The goal is a minimum optical phonon frequency of 72 cm⁻¹, within 4 cm⁻¹, among 16 crystals of space group P3m1. We calculate candidates one by one with r2SCAN in the unnamed plane-wave code. Previous calculations supply the volume per atom for all candidates. We list them here.

| candidate | volume per atom (Å³) |
|---|---|
| ZnCuS2 | 18.4 |
| Zn8Se3S5 | 20.7 |
| LaScO3 | 13.9 |
| GaIn5SbAs5 | 28.6 |
| Cd8Se3S5 | 26.6 |
| SnPbC2 | 17.3 |
| Ga3SbAs2 | 24.8 |
| Al2PN | 15.0 |
| Al5InAs6 | 23.8 |
| HfTi3Al2C2 | 14.6 |
| GaB2SbAs2 | 18.1 |
| TaWSi | 16.6 |
| ZnBeTeSe | 22.7 |
| Al2GaInSb4 | 30.7 |
| InAgAuPd | 20.6 |
| GaIn5SbN5 | 17.6 |

Earlier results for crystals of space group P3m1 suggest a rule of thumb. If the volume per atom is larger, the minimum optical phonon frequency is mostly lower, and this steers the search.

1. Our first calculation, for Ga3SbAs2, yields 48 cm⁻¹.
2. This is too low, so we move to a crystal with a smaller volume per atom: ZnBeTeSe, with 22.7 Å³. It gives 63 cm⁻¹.
3. From the last two points, a straight line gave about 21.4 Å³ for the volume per atom at the target. Zn8Se3S5, with 20.7 Å³, was nearest among those left and gave 29 cm⁻¹.
4. Contrary to the rule of thumb, the value for Zn8Se3S5 lies further off, so the volume per atom is not the whole story. Since the value is too low, we try Al2PN, which has a smaller volume per atom (15.0 Å³). It gives 159 cm⁻¹.
5. A straight line through the last two results puts the target at a volume per atom of about 18.8 Å³. Of the crystals left, ZnCuS2 comes nearest, with 18.4 Å³. It gives 73 cm⁻¹.

So this crystal is the one we look for, found after five runs.